Let us ask at what biaxial strain in the (001) plane the band gap of WMo3O12 (Pm) equals 1.024 eV, allowing a tolerance of 0.040 eV. The answer comes from calculations with PBEsol, made in SIESTA. All crystal structures were first relaxed with a different method, namely rVV10, and then used in these calculations. Calculations are available only at the following settings: -2.4, -1.2, 0, +1.2 and +2.4 %.

We begin at 0 % and obtain 1.298 eV. That lies above the target, but from one point we cannot yet tell the direction. A second run at +1.2 % gives 1.486 eV. A straight line through the last two points meets the target at about -1.7 %. The nearest available setting, -1.2 %, yields 1.099 eV. We moved the right way, though not far enough, and so continue to -2.4 %, which yields 0.891 eV. The available settings do not allow the target of 1.024 eV to be met within the tolerance. The two neighbouring settings -2.4 % and -1.2 % bracket it, and -1.2 % comes nearer, with 1.099 eV. A straight line between their results meets the target at about -1.6 %.